Screening crystals that contain bromine for a target elastic constant C12

The search looked for an elastic constant C12 of 19.3 GPa, within 0.8 GPa, among 8 crystals that contain bromine. Each candidate was calculated in turn in MACE 0.3.16 at the MACE-MPA-0 level.

The following table lists the formation energy of every candidate, as obtained in earlier calculations.

| candidate | structure | formation energy (eV/atom) |
|---|---|---|
| SrCaBr4 | R-3m | −2.21 |
| Mg2SnPBr3 | P4/mmm | −0.87 |
| CsIBr2 | R-3m | −1.18 |
| ScAgPBr | R3m | −0.98 |
| Ta4BrN | P4mm | −0.32 |
| Ta4AsBr | P4mm | −0.24 |
| LiAgIBr | R3m | −0.92 |
| Li3Ag2BrCl4 | R3m | −1.35 |

In earlier results for crystals that contain bromine, those with a higher formation energy tended to have a higher elastic constant C12. Candidates were chosen with this in mind.

1. LiAgIBr was calculated first. Its elastic constant C12 was 14.8 GPa.
2. A candidate with a higher formation energy was needed because the result was too low. Mg2SnPBr3, with −0.87 eV/atom, gave 19.6 GPa.

This was the crystal sought, and the search ended after two runs.